Finding the biaxial strain in the (0001) plane at which Ge2TeS (R3m) reaches a target band gap

The aim is to find the biaxial strain in the (0001) plane at which Ge2TeS (R3m) has a band gap of 0.46 eV, within 0.01 eV. Each run is an LDA calculation in GPAW 26.7.0. Structure relaxation was done separately, with rev-vdW-DF2, before these calculations. The choice of setting is restricted to -0.5, 0, +0.5 and +1 %.

The first run, at 0 %, gives 0.51 eV. This is above the target. One run does not show which way to go, so a second run is made at -0.5 %. It gives 0.46 eV. This matches the target within tolerance. Two runs in total.